This search finds the share of S replaced by Te that brings the mean nearest-neighbour distance of Mg2ZnHgS4 (I-42m) to 2.419 Å, with a tolerance of 0.009 Å. All runs were done with r2SCAN in the unnamed plane-wave code. Keep in mind that the calculations are available at 0, 25, 50, 75 and 100 % and at no other settings.

Run 1 is at 0 % and yields 2.396 Å. Starting from an extreme setting, the first result was too low. Settings on that side are exhausted by definition, so we move inward to 50 %. The result there is 2.502 Å. The target is bracketed by 0 % and 50 %. A run at 25 %, in between, gives 2.439 Å. The target of 2.419 Å is bracketed by 0 % and 25 %, two neighbouring settings, and no available setting hits it within the tolerance. We report 25 % as the closest, at 2.439 Å. Drawing a straight line between the two results gives a crossing at about 13 %.